The density of Sr2TiSnO6 (P4/mmm) and the pressure needed to hit the target

To see where the density of Sr2TiSnO6 (P4/mmm) comes to 5.82 g/cm³ within 0.01 g/cm³, I varied the pressure and calculated each case with PBEsol in VASP. Any run I do has to be at one of 0, 2, 4 and 8 GPa, as no other settings are possible.

The first calculation was at 8 GPa. It came out at 6.00 g/cm³. The value so far was too high. Since pressure raises the density, I knew which side to go to, and the next run at 2 GPa gave 5.82 g/cm³. Close enough to the target, so I stopped here.